Calculations with PBEsol in Quantum ESPRESSO 7.5 are run on 11 crystals of space group R3m that contain iodine, one after the other, until one has a volume per atom of 20.11 Å³ within 0.70 Å³.

The table below gives the known mean atomic mass for each candidate.

```
candidate	mean atomic mass (u)
KTiPI	61.2
RbLiIBr	74.8
BaSrAsI	106.7
Cs2ZrI3Cl3	93.8
BaSrIN	91.5
ZnCdAsI	94.9
NaTiIN	52.9
Hg2PI	139.8
Hg2AsI	150.8
NaAgIBr	84.4
Mg2AsI	62.6
```

Earlier data on crystals of space group R3m that contain iodine show a trend. A higher mean atomic mass mostly comes with a larger volume per atom.

We start with NaTiIN, which gives 17.80 Å³. To bring the value up, a crystal with a higher mean atomic mass is chosen. This is Mg2AsI (62.6 u), which gives 31.19 Å³. A linear estimate from the last two results gives a mean atomic mass of about 54.6 u. The closest remaining candidate is KTiPI (61.2 u), which gives 25.80 Å³. The search stopped after three runs. According to the results and the search rule, the wanted mean atomic mass lies between 52.9 u and 61.2 u. No untried candidate has a mean atomic mass in this range. The closest result was 17.80 Å³, for NaTiIN.